The question is at which pressure the density of CdCu2SiSe2S2 (Fmm2) reaches 4.85 g/cm³, within 0.01 g/cm³. I answered it with SevenNet-l3i5 calculations in SevenNet 0.13.0. The runs are limited to 0, 0.5, 1 and 2 GPa.

At 0 GPa, the first result is 4.78 g/cm³. Right now the value is too low. Since pressure raises the density, I moved to 0.5 GPa. The value there is 4.81 g/cm³. From the last two runs, a linear estimate gives about 1.17 GPa. The closest available choice is 1 GPa. The result there is 4.85 g/cm³. That is within the tolerance, so the search stops here.